Calculations with PBEsol in CP2K determine the share of Re replaced by W at which the density of ReO3 (ReO3 type) comes to 7.45 g/cm³, within 0.02 g/cm³. Runs are available only at 0, 33.3, 66.7 and 100 %.

The search starts at 33.3 %, which gives 7.33 g/cm³. This is too low, and one run does not show which way to go. A second run at 66.7 % gives 7.21 g/cm³. Because the last change moved away from the target, the next run goes to 0 % and yields 7.45 g/cm³. This is within the tolerance. The search ends after three runs.